**Matching a target volume per atom within crystals of three elements**

One candidate at a time, GFN1-xTB runs in tblite 0.8.0 look for a crystal among 10 crystals of three elements with a volume per atom of 9.0 Å³, within 0.6 Å³. The table gives the known mean atomic mass for every candidate.

<table>
<tr><th>candidate</th><th>structure</th><th>mean atomic mass (u)</th></tr>
<tr><td>Si2GeN4</td><td>R3m</td><td>26</td></tr>
<tr><td>Al8As7P</td><td>P3m1</td><td>48</td></tr>
<tr><td>HfTi3N4</td><td>Cmmm</td><td>47</td></tr>
<tr><td>ZrWS4</td><td>Pc</td><td>67</td></tr>
<tr><td>In3As2P</td><td>C222</td><td>88</td></tr>
<tr><td>B4AsP3</td><td>Cm</td><td>26</td></tr>
<tr><td>Ga2InAs3</td><td>P6_3mc</td><td>80</td></tr>
<tr><td>Ga4SbAs5</td><td>I-4</td><td>78</td></tr>
<tr><td>HfNb3S8</td><td>I-42m</td><td>59</td></tr>
<tr><td>GaAlP2</td><td>Pmn2_1</td><td>40</td></tr>
</table>

The choice is guided by earlier results for crystals of three elements: a higher mean atomic mass has mostly come with a larger volume per atom.

First up is ZrWS4, at 19.3 Å³. This is too high. The next candidate should have a lower mean atomic mass. Si2GeN4, at 26 u, gives 9.4 Å³. This is the crystal that was wanted, and the search ends.